# Finding a crystal with a target formation energy among crystals that contain carbon

The aim was to find, among 10 crystals that contain carbon, a crystal whose formation energy is 0.412 eV/atom to within 0.050 eV/atom. Each candidate was calculated separately using PBEsol in GPAW.

The table below gives the volume per atom of the candidates, taken from earlier calculations.

```
candidate  structure  volume per atom (Å³)
TaNbC2           R3m                 13.76
HgSiB2C       Pmn2_1                 13.47
TaNb2C3         Immm                 10.97
Ge3Sn4C        P-43m                 24.89
Hf2VC3        P2_1/m                 11.14
Ta2CN         P4/mmm                 10.73
ZrTiInC        P-6m2                 16.24
Si2SnC          Pmm2                 17.23
TiNb4AlC2      P-6m2                 14.53
Ta2W4CN5          Cm                 10.30
```

The choice of the next candidate is guided by earlier results for crystals that contain carbon, in which a larger volume per atom mostly coincided with a higher formation energy.

The calculation for TaNb2C3, the first candidate, gives -0.663 eV/atom.

That is too low, so the next candidate should have a larger volume per atom: Si2SnC, at 17.23 Å³. It gave 0.436 eV/atom.

The result agrees with 0.412 eV/atom, which identifies this crystal as the one sought.